The target is a minimum direct gap of 0.54 eV, with a tolerance of 0.09 eV, among 12 films with (010) faces. Each candidate is calculated separately with PBE in VASP 6.6.1.

For each candidate, the mean nearest-neighbour distance from earlier calculations is as follows.

```
candidate         crystal structure    film  mean nearest-neighbour distance (Å)
Al2GaIn2P5(010)                  Cm   4.0 Å                                 2.35
Y2ScNbO7(010)                    Cm   4.8 Å                                 1.95
Nb2O5(010)                     Pmmn   6.5 Å                                 1.87
ZnCdHg2S4(010)                   Cm  10.3 Å                                 2.43
AlAgSeS(010)                     Cc   8.3 Å                                 2.37
Sr2CuO3(010)                   Immm   8.0 Å                                 2.12
Zn2Cd3TeSe4(010)                 Cm   4.3 Å                                 2.51
Al5GaAs4P2(010)                  Cm  18.0 Å                                 2.41
MgZnO2(010)                      Cm   8.3 Å                                 1.94
HfGeN2O(010)                     Cc   9.3 Å                                 1.82
Al2InSb2As(010)                  Cm   6.6 Å                                 2.58
CaV2O6(010)                    C2/m   3.7 Å                                 1.76
```

For films with (010) faces, earlier results link a larger mean nearest-neighbour distance to a smaller minimum direct gap in most cases. This is used to pick the next candidate. First up is Y2ScNbO7(010). Its minimum direct gap comes out at 3.20 eV. The last result lies above the target. Going to a larger mean nearest-neighbour distance, the choice is Al2InSb2As(010) with 2.58 Å, giving 0.62 eV. That is within the tolerance, so this crystal is the one being looked for.